The aim here is to find, among 11 crystals that contain rubidium, one with a transverse speed of sound of 1.659 km/s to within 0.090 km/s. Each candidate is calculated in turn using PET-OMat-S in UPET. Earlier calculations give the volume per atom of each candidate, as listed below.

| candidate | structure | volume per atom (Å³) |
|---|---|---|
| Cs3RbAu7Sn2 | R3m | 32.74 |
| RbLiSe | P4/nmm | 27.24 |
| Rb2Ge2I3Cl3 | Pmmm | 36.32 |
| RbKLiInCl6 | F-43m | 27.12 |
| Rb3Ag3As2 | R-3m | 31.77 |
| Rb2Li2SeS | P2_1/m | 25.70 |
| Rb2KScF6 | Fm-3m | 19.33 |
| CsRbICl | P4mm | 50.68 |
| Rb4MoSe2S2 | Cmm2 | 36.43 |
| RbAlC2O6 | R-3 | 12.63 |
| RbNbN2 | R-3m | 14.97 |

The choice is guided by earlier results for crystals that contain rubidium: those whose volume per atom is larger mostly have a transverse speed of sound that is lower.

1. The first candidate is RbNbN2, with a transverse speed of sound of 3.667 km/s.
2. With the result above the target, we try Rb2Ge2I3Cl3, whose volume per atom of 36.32 Å³ is larger. Its result is 1.693 km/s.

With 1.693 km/s, Rb2Ge2I3Cl3 reaches the target of 1.659 km/s, after two runs.